The question is at which biaxial strain in the (100) plane the volume per atom of Cu2SeS (P3m1) reaches 17.257 Å³, within 0.020 Å³. This is answered by calculations with PBEsol in VASP. Runs can only be performed at the following settings: -3, -2, -1 and 0 %.

The first run, at 0 %, gives 17.507 Å³. The value so far is too high. Since stretching a crystal usually gives it more volume, the next run uses -1 %, which gives 17.381 Å³. From a straight line through the two most recent results, the target should be met near -2.0 %. The run was made at -2 %, the nearest possible setting, giving 17.258 Å³. The result is close enough to the target of 17.257 Å³, and three runs were needed in total.